We have 11 crystals that contain carbon and want the one whose bulk modulus is 206 GPa, give or take 5 GPa. Each candidate is calculated separately with PBE in CP2K.

From earlier calculations we already know the formation energy of each candidate:

| candidate | structure | formation energy (eV/atom) |
|---|---|---|
| TiSi2C3 | I-4m2 | -0.135 |
| HfTaC2 | P4/mmm | -0.923 |
| TiTaC2 | P4/mmm | -0.884 |
| HfC | NiAs type | -0.533 |
| ZrHfC2 | P4/mmm | -1.008 |
| Rb4PdPtC4 | C2/m | -0.040 |
| WSiC2 | P6_3mc | 0.276 |
| NbAlC2 | P4/mmm | -0.058 |
| ZrTaC2 | P4/mmm | -0.828 |
| SiSnC2 | P6_3mc | 0.472 |
| ZrSiCN | P4/mmm | -0.346 |

What helps in picking candidates is that, for crystals that contain carbon, earlier results mostly pair a higher formation energy with a lower bulk modulus.

For ZrHfC2, the first one tried, the bulk modulus is 239 GPa.

We are above the target, so I chose ZrTaC2, which has a higher formation energy (-0.828 eV/atom). The calculation gives 278 GPa.

The result for ZrTaC2 moved away from the target. The formation energy is a guide here, not the whole story. To bring the value down, the next candidate needs a higher formation energy. That is ZrSiCN, with -0.346 eV/atom, which gives 207 GPa.

So this crystal is the one, found after three runs.